It is to be found which of 11 crystals of space group Pmm2 that contain nitrogen reaches a minimum direct gap of 1.68 eV to within 0.06 eV. For this, HSE06@PBE calculations in GPAW are run on one candidate at a time. Before the values were calculated, the structures were relaxed with rev-vdW-DF2. The following table gives the mean atomic mass, already known, for each candidate.

```
candidate     mean atomic mass (u)
Y2GaBN4                      39.30
In3B5N8                      31.91
SiH5CBrN2Cl2                 18.66
Al2B2AsN3                    24.07
Al3Ga5N8                     33.85
GaB3As2N2                    35.00
B2PN                         16.65
GaB3PN3                      21.89
GaB3P2N2                     24.01
AlB3N4                       14.43
AlB3P2N2                     18.67
```

The selection is guided by a trend seen in earlier results for crystals of space group Pmm2 that contain nitrogen: where the mean atomic mass is higher, the minimum direct gap is mostly smaller.

A first calculation was made for GaB3PN3, giving 2.64 eV. The last result lies above the target, which points to a crystal with a higher mean atomic mass. In3B5N8, at 31.91 u, produces 1.53 eV. Since the result was too low, Al2B2AsN3 was chosen next for its lower mean atomic mass of 24.07 u. A value of 2.04 eV was obtained. At this stage the search is considered complete, with no crystal found. The results so far, read together with the search rule, point to a mean atomic mass between 24.07 u and 31.91 u. No untried candidate is located in that range. Of all the results, the one for In3B5N8 came closest, at 1.53 eV. The total effort amounted to three runs.